Which of the crystals of space group R-3m has the wanted effective electron mass

Here is how I searched 9 crystals of space group R-3m for an effective electron mass of 0.54 mₑ, within 0.02 mₑ. The runs used r2SCAN in VASP, one candidate at a time.

Here is the band gap of each candidate from earlier calculations.

```
candidate   band gap (eV)
LiSbSe2              0.88
LiBiSe2              1.39
LiAsSe2              1.12
ZnSiN2               2.88
Rb2CdSe2O6           4.41
NaCuI2               1.91
Ga4Cl7               3.38
SnCO4                2.36
KLuS2                2.71
```

Among crystals of space group R-3m, a larger band gap mostly goes with a larger effective electron mass. That guides the choice here.

The first run was for LiBiSe2. It gave an effective electron mass of 0.21 mₑ. The value was too low, so the next candidate needed a larger band gap. Ga4Cl7 has 3.38 eV. Its result was 0.76 mₑ. Drawing a straight line through the last two points gives a band gap of roughly 2.58 eV. KLuS2, at 2.71 eV, is the nearest one left. It gave 0.52 mₑ. That matches 0.54 mₑ within the tolerance. This is the one. It took three runs.